Search of crystals of space group Cm for a wanted band gap

For 15 crystals of space group Cm, the aim was to find one with a band gap of 1.36 eV, within 0.08 eV. The band gap was obtained one candidate at a time, with PBEsol+D3(BJ) in GPAW. Before these calculations, the structures were relaxed with PBEsol.

The mean atomic mass is already known for every candidate and is listed below:

| candidate | mean atomic mass (u) |
|---|---|
| Zn4TeSe3 | 78.25 |
| GaIn2SbAs2 | 95.16 |
| MgZnCdO3 | 41.68 |
| Ga2In4Sb3P3 | 88.08 |
| GaIn2As2N | 77.20 |
| Al3Ga2In3P3N5 | 45.49 |
| MgZnO2 | 30.42 |
| Mg4TeSe3 | 57.72 |
| Mg2ZnCd3O6 | 45.60 |
| Ga2In4SbAs2P3 | 80.27 |
| ZnSiO3 | 28.29 |
| MgSiO3 | 20.08 |
| Ga2In4Sb2AsP3 | 84.17 |
| Cd3HgS4 | 83.26 |
| SnSiO3 | 38.96 |

Earlier results for crystals of space group Cm show that those with a higher mean atomic mass mostly have a smaller band gap, and this was used to guide the choice of candidates.

1. The search was started with MgZnCdO3, which gave 0.80 eV.
2. To bring the result up, MgSiO3 was taken next, as its mean atomic mass of 20.08 u is lower. It gave 1.68 eV.
3. The last two results, joined by a straight line, reach the target at a mean atomic mass of about 27.93 u. The candidate nearest to this, ZnSiO3 (28.29 u), gave 1.03 eV.

The search has been stopped without a match. From the results so far and the rule that guided the search, the wanted crystal should have a mean atomic mass between 20.08 u and 28.29 u, but none of the untried candidates falls in that range. The closest result was that of MgSiO3, with 1.68 eV.